# Locating the biaxial strain in the (0001) plane at which Li2Mn3NiO8 (R-3m) attains a given density

The aim was to find the biaxial strain in the (0001) plane for which Li2Mn3NiO8 (R-3m) has a density of 4.334 g/cm³, to a tolerance of 0.005 g/cm³. Calculations were carried out with SevenNet-l3i5+D3(BJ) in SevenNet 0.13.0. Runs are available at -1, -0.5, 0, +0.5 and +1 % and at no other settings.

The first run was performed at 0 % and gave 4.309 g/cm³.

The next setting, -1 %, was selected on physical grounds: the value so far was too low, and stretching a crystal usually lowers its density. This run gave 4.361 g/cm³.

From a linear estimate through the last two runs, the target should be reached at roughly -0.48 %. At -0.5 %, the closest accessible setting, the value was 4.335 g/cm³.

With this value inside the tolerance, the search was concluded.